We look for a crystal with a formation energy of −0.39 eV/atom, within 0.07 eV/atom, among 10 crystals of space group Cm, calculating one candidate after another with SevenNet-l3i5+D3(BJ) in SevenNet 0.13.0.

Previous calculations supply the mean nearest-neighbour distance of all the candidates, gathered in the table below.

| candidate | mean nearest-neighbour distance (Å) |
|---|---|
| In4SbAs3 | 2.6648 |
| AlGa2InO6 | 1.8878 |
| AlGa4As4P | 2.4123 |
| Zn3CdHg2Te6 | 2.7024 |
| SiGeN2O | 1.7081 |
| Ti2SnPb3O9 | 2.0481 |
| BiSb5Te7Se2 | 2.9760 |
| HfSn2Se5S | 2.6517 |
| Bi2Sb2Te2Se3S | 2.8523 |
| Al5Ga3Sb4As4 | 2.5185 |

Earlier results for crystals of space group Cm show that those with a larger mean nearest-neighbour distance mostly have a higher formation energy as well, which helps to guide the choice.

For Al5Ga3Sb4As4, the first crystal calculated, the formation energy is −0.07 eV/atom. The last result is too high. Going to a smaller mean nearest-neighbour distance means AlGa4As4P, with 2.4123 Å, and its result is −0.36 eV/atom. This crystal is the one the search set out to find.